At what biaxial strain in the plane normal to [001] does the minimum direct gap of WSe2 (P6_3/mmc) reach 1.51 eV, within 0.02 eV? We answer this with PBEsol calculations in the unnamed code. Pick from 0, +1.2, +1.8 and +3 %. Those are the only settings we can run.

Our first setting is 0 %. It gives 1.65 eV. Since the first setting was at the end of the list and gave a value that is too high, the remaining settings all lie on one side. We take +1.8 %. The result is 1.44 eV. A straight line through the last two runs reaches the target at about +1.20 %. The nearest available setting is +1.2 %. It gives 1.52 eV. That is within the tolerance, so the search stops here.